A target band gap among crystals of space group I-42d

Which of 15 crystals of space group I-42d has a band gap of 1.89 eV, within 0.10 eV? We compute the band gap one candidate at a time with r2SCAN+SOC in the unnamed code. Earlier calculations give the formation energy of each candidate:

| candidate | formation energy (eV/atom) |
|---|---|
| GaCuS2 | −0.73 |
| InAgSe2 | −0.54 |
| AgBSe2 | −0.13 |
| YCuTe2 | −0.84 |
| SiGeN2 | −0.19 |
| ScCuSe2 | −1.14 |
| ScAgSe2 | −1.15 |
| InCuSe2 | −0.56 |
| ScCuTe2 | −0.75 |
| TlCuTe2 | −0.17 |
| ZnBeTe2 | −0.50 |
| MgSiN2 | −1.34 |
| LiGaS2 | −1.21 |
| GaAuS2 | −0.45 |
| TlCuSe2 | −0.30 |

Earlier results for crystals of space group I-42d show that those with a higher formation energy mostly have a smaller band gap, which guides the choice. The first candidate is InAgSe2, with a band gap of 0.36 eV. Too low. Next is ScCuSe2, with the lower formation energy of −1.14 eV/atom, giving 1.25 eV. Since the value is too low, we pick MgSiN2 with its lower formation energy (−1.34 eV/atom) and obtain 4.05 eV. By a straight line through the last two results, the target lies at a formation energy of about −1.19 eV/atom. The closest remaining crystal, LiGaS2 (−1.21 eV/atom), gives 3.62 eV. Above the target, hence ScAgSe2 next, whose formation energy of −1.15 eV/atom is higher. Result: 1.90 eV. That matches 1.89 eV within tolerance, and this crystal is the one looked for, found after five runs.